Search among crystals of three elements for a given effective hole mass

This search covers 16 crystals of three elements, and the aim is an effective hole mass of 1.39 mₑ within 0.06 mₑ. Candidates are calculated one by one with HLE17 in VASP. All calculations start from structures previously relaxed with r2SCAN. Each candidate's minimum direct gap, known from earlier calculations, appears in the following table.

| candidate | minimum direct gap (eV) |
|---|---|
| Hf2CN4 (P-3m1) | 3.1 |
| Al4P3N (Amm2) | 0.5 |
| NbBiO4 (Cmc2_1) | 2.9 |
| Al4AsP3 (Amm2) | 2.6 |
| Al2PN (Pmc2_1) | 1.4 |
| B2PN (Pmc2_1) | 2.0 |
| AgBO2 (I-42d) | 3.1 |
| TaInPt (half-Heusler) | 0.3 |
| Si4GeC5 (P3m1) | 3.8 |
| Si4SnC5 (P3m1) | 2.8 |
| ZrSi4C5 (P3m1) | 1.2 |
| Ba6GeO8 (Fm-3m) | 2.2 |
| Sr2CaSe3 (P-3m1) | 3.6 |
| Ca2MgS3 (P-3m1) | 4.1 |
| TiZnN2 (P3m1) | 1.4 |
| Ti2CN4 (P-3m1) | 1.5 |

In earlier results for crystals of three elements, the effective hole mass is mostly larger where the minimum direct gap is larger. This is used to choose the next candidate.

For Al4P3N, the first candidate, the effective hole mass comes out as 0.41 mₑ. This is too low, so a crystal with a larger minimum direct gap is next: Ba6GeO8, with 2.2 eV. It gives 1.40 mₑ. Thus the crystal being looked for is found after two runs.